To find a crystal among 13 crystals that contain niobium with an effective electron mass of 1.996 mₑ (within 0.090 mₑ), candidates were calculated one after another at the PBE level using CP2K. Prior to these calculations, all structures were relaxed with PBEsol.

The following table collects the band gaps of the candidates, which are known from earlier calculations.

| candidate | structure | band gap (eV) |
|---|---|---|
| TaNb2AsO10 | P4mm | 0.910 |
| Na2TaNbO6 | P4/mmm | 1.667 |
| Y4TaNb2SbO16 | C2 | 3.250 |
| Nb2Cd2O7 | Fd-3m | 2.085 |
| NbTlPb2O6 | Amm2 | 1.321 |
| Li4ScNbN4 | P2/m | 0.956 |
| Na2TaNbO6 | R3 | 2.636 |
| NbBiO4 | P-4m2 | 0.475 |
| Li2NbSbO6 | R-3 | 2.768 |
| NbSn2SbO6 | Amm2 | 1.212 |
| Y2TaNbO8 | P2 | 3.586 |
| YNbO4 | P-1 | 3.283 |
| TaNb5N10 | Cm | 0.820 |

Since earlier results for crystals that contain niobium show that a larger band gap mostly goes with a larger effective electron mass, the candidates are chosen with this in mind.

A first calculation for Li4ScNbN4 gives 0.590 mₑ. Since the result falls short of the target, we moved to a larger band gap and calculated Na2TaNbO6 (R3) (2.636 eV), obtaining 0.626 mₑ. With the result below the target, we turned to YNbO4, whose band gap of 3.283 eV is larger, and found 1.648 mₑ. On a linear estimate, the target should be met at a band gap near 3.503 eV. Y2TaNbO8, with a band gap of 3.586 eV, is the nearest of the remaining crystals and gives 2.598 mₑ. The search therefore concludes without finding a suitable crystal. According to the guiding rule and the values obtained so far, the band gap of the wanted crystal should lie between 3.283 eV and 3.586 eV, but every untried candidate lies outside this window. The nearest value, 1.648 mₑ, was found for YNbO4.